The goal is to find the isotropic strain that gives SiC (wurtzite) a minimum direct gap of 3.88 eV, within 0.01 eV. Calculations with PBEsol in the unnamed code are used for this. The calculations can only be done at -3, -1.8, -1.2, -0.6 and 0 %.

The first calculation is at 0 %. The result is 3.86 eV.

The first result, taken at the outermost setting, was under the target. The search can only move one way from there, so -0.6 % followed, giving 3.89 eV.

This is within the tolerance. The search is complete.

Interpolation between the runs suggests that 3.88 eV is reached exactly at about -0.400 %.